Which of these 10 crystals of space group Imma reaches a formation energy of -0.3904 eV/atom, within 0.0600 eV/atom? Candidates are calculated singly with PBEsol in Quantum ESPRESSO. The mean atomic mass of each candidate is already known:

| candidate | mean atomic mass (u) |
|---|---|
| SrRuO3 | 47.34 |
| Cd2SiO4 | 45.27 |
| Ge4C | 60.51 |
| K2Li2TeS | 41.96 |
| MgZnGeS4 | 41.51 |
| SrRuSe3 | 85.12 |
| SrRuS3 | 56.97 |
| Mg2ZrO4 | 29.12 |
| Hf4SiC | 125.68 |
| VSbSe4 | 81.43 |

Earlier results for crystals of space group Imma show mean atomic mass and formation energy mostly rising together: a higher mean atomic mass, a higher formation energy. The next candidate is chosen accordingly. Calculating Cd2SiO4 first yields a formation energy of -1.6983 eV/atom. The result is below the target, so we move to a higher mean atomic mass and take VSbSe4, at 81.43 u. Result: -0.4195 eV/atom. The search ends here: this crystal is the one sought, after two runs.